Tuning the band gap of AcN (wurtzite) by thickness of a film with (10-10) faces

The question for AcN (wurtzite) is which thickness of a film with (10-10) faces puts its band gap at 0.421 eV, allowing 0.005 eV either way. We find out with r2SCAN calculations in VASP. Only the settings 3.7, 7.3, 11 and 14.7 Å were available for the calculations.

The search begins at 14.7 Å, with a result of 0.224 eV. With the first run at an extreme setting and its value too low, every remaining setting lies on one side of it. Of these, we take 11 Å next, and it gives 0.290 eV. The direction was right, the step too small. At 7.3 Å, further on, the result is 0.407 eV. The step helped but fell short, so we push on to 3.7 Å. The result is 0.419 eV. That is close enough to the target of 0.421 eV, and the search stops after four runs.